Calculations with BLYP in the unnamed code determine the volume per atom that brings the pressure of Zr (fcc) to −4.1 GPa within 0.5 GPa. Only the settings 22.098, 23.059, 23.228, 24.02, 24.98 and 25.942 Å³ are available for runs.

At 22.098 Å³: 8.3 GPa. 23.059 Å³ comes next, because the value is too high and a smaller volume means a higher pressure. It yields 3.9 GPa. A straight line through the last two results points to about 24.81 Å³. The nearest setting, 24.98 Å³, gives −3.0 GPa. The step helped but not enough. Continuing to 25.942 Å³ gives −5.6 GPa. The available settings cannot reach −4.1 GPa within tolerance. It falls between the results for the neighbours 24.98 Å³ and 25.942 Å³, of which 24.98 Å³ is nearer at −3.0 GPa. Linear interpolation suggests a setting of about 25.39 Å³.